Out of 13 films with (001) faces, we look for a crystal whose electron affinity comes to 3.777 eV, allowing 0.100 eV. Its electron affinity is computed candidate by candidate with PBEsol in VASP 6.6.1.

Earlier calculations give the band gap of each candidate, and these values are listed in the table below.

| candidate | crystal structure | film | band gap (eV) |
|---|---|---|---|
| HfO2(001) | P4_2/mnm | 4.8 Å | 2.57 |
| Na4SnS4(001) | P-42_1c | 6.9 Å | 2.14 |
| PbS(001) | rock salt | 9.0 Å | 0.86 |
| TaSeN(001) | P2_1/c | 11.2 Å | 0.17 |
| RhAsTe(001) | P2_13 | 6.2 Å | 0.31 |
| LaScO3(001) | Pnma | 8.5 Å | 3.53 |
| LuAgSe2(001) | P2_12_12_1 | 20.1 Å | 1.00 |
| PbTe(001) | rock salt | 16.1 Å | 0.77 |
| Pb3Te2Se(001) | Immm | 13.4 Å | 0.31 |
| GaN(001) | rock salt | 12.7 Å | 0.16 |
| KBrO4(001) | I4_1/a | 6.5 Å | 3.40 |
| SnTe(001) | rock salt | 15.7 Å | 0.22 |
| ScAlO3(001) | Pnma | 9.8 Å | 3.60 |

For films with (001) faces, earlier results suggest that the band gap and the electron affinity tend to move in opposite directions: a larger band gap mostly comes with a smaller electron affinity. This guides the choice of candidates.

We start with LuAgSe2(001), for which the calculation gives 4.763 eV.

Being above the target, the result points toward a larger band gap, so we calculate Na4SnS4(001) (2.14 eV) and find 3.788 eV.

Because this result meets the target of 3.777 eV within the tolerance, this crystal is the one the search was after.